At which pressure does the mean nearest-neighbour distance of NiPtSiGe (Pm) come to 2.3327 Å, within 0.0010 Å? Calculations with LDA in VASP answer this. No values are stored for settings other than 0, 2.5, 5 and 7.5 GPa.

The search opens with a run at 0 GPa, which gives 2.3411 Å. So far the result is too high, and pressure usually brings the atoms closer together. This points to 5 GPa as the next setting. It gives 2.3253 Å. By a linear estimate from the last two runs, the target lies at about 2.7 GPa. Running at 2.5 GPa, the nearest available setting, gives 2.3329 Å. That result is close enough to 2.3327 Å, and the search stops after three runs.